The task was to find which of 10 films with (10-10) faces has an ionisation energy of 4.39 eV, within 0.05 eV. The ionisation energy was calculated for one candidate at a time with PBEsol in GPAW.

Values of band gap for all candidates, taken from previous calculations, were as follows.

| candidate | crystal structure | film | band gap (eV) |
|---|---|---|---|
| KTlCl2(10-10) | P-3m1 | 3.7 Å | 3.34 |
| Sn(10-10) | P6_3/mmc | 12.0 Å, H-capped | 0.23 |
| SiGe5C6(10-10) | P31m | 14.3 Å | 0.29 |
| InSb(10-10) | wurtzite | 8.0 Å | 0.67 |
| LiSbTe2(10-10) | P-3m1 | 14.8 Å | 0.80 |
| Al6SbAs5(10-10) | P31m | 6.1 Å | 0.74 |
| CdPbS2(10-10) | R-3m | 6.9 Å | 1.14 |
| CsCdBr3(10-10) | P6_3/mmc | 13.2 Å | 3.04 |
| CdTe(10-10) | wurtzite | 7.9 Å | 1.40 |
| Sc2Al3InN6(10-10) | P31m | 9.8 Å | 2.11 |

Among films with (10-10) faces, earlier data showed band gap and ionisation energy mostly rising together: a larger band gap usually meant a higher ionisation energy. Candidates were picked accordingly. Run one was done for SiGe5C6(10-10) and gave 4.52 eV. Since the value exceeded the target, Sn(10-10) was chosen for its smaller band gap of 0.23 eV. The result was 4.43 eV. This crystal fulfilled the target, 4.39 eV, and the search ended after two runs.